Finding the share of Cl replaced by Br that gives K2WCl6 (Fm-3m) a chosen formation energy

For K2WCl6 (Fm-3m), the formation energy should reach -1.27 eV/atom, give or take 0.01 eV/atom. The setting varied is the share of Cl replaced by Br, and each run uses r2SCAN in GPAW. Runs are available only at the following settings: 0, 16.7, 50, 83.3 and 100 %.

The search starts at 83.3 %, which gives -1.32 eV/atom. That is too low. One run does not show which way to go, so a second run follows at 16.7 %. It gives -1.50 eV/atom. Since the result moved away from the target, the next run is made at 100 %, on the opposite side. It yields -1.28 eV/atom. That is within the tolerance, so the search ends here.

The following table gathers every run described so far, listed in the order they were done.

| share replaced (%) | formation energy (eV/atom) |
|---|---|
| 83.3 | -1.32 |
| 16.7 | -1.50 |
| 100 | -1.28 |